I wanted the biaxial strain in the (0001) plane at which Ta4Nb3C7 (R-3m) has a density of 11.48 g/cm³, to within 0.03 g/cm³. To find it, I ran PBE in the unnamed plane-wave code. Runs are possible at -2, -1, 0, +1 and +2 % and at no other settings.

I started at -2 %, which gives 11.77 g/cm³.

The result so far is too high. Since stretching a crystal usually lowers its density, I moved to 0 %, which gives 11.47 g/cm³.

This run meets the target. The answer is 0 %, giving 11.47 g/cm³.